The task is to find the thickness of a film with (010) faces at which MoSi2C3 (Imm2) has a density of states near the Fermi level of 0.382 states/eV per atom, to within 0.004 states/eV per atom, using calculations with LDA in GPAW 26.7.0. The structures entering these calculations come from an earlier relaxation with PBE. The set of possible settings is fixed: runs can be made at 4.8, 9.7, 14.5 and 19.3 Å, but not at any other value.

As a starting point we take 9.7 Å, and the result is 0.359 states/eV per atom.

Because the result is too low and a single run says nothing about the direction, we add a run at 4.8 Å. The result is 0.156 states/eV per atom.

That moved us away from the target, so the next run is on the other side, at 14.5 Å. It gives 0.380 states/eV per atom.

That is close enough to the target of 0.382 states/eV per atom, and the search stops after three runs.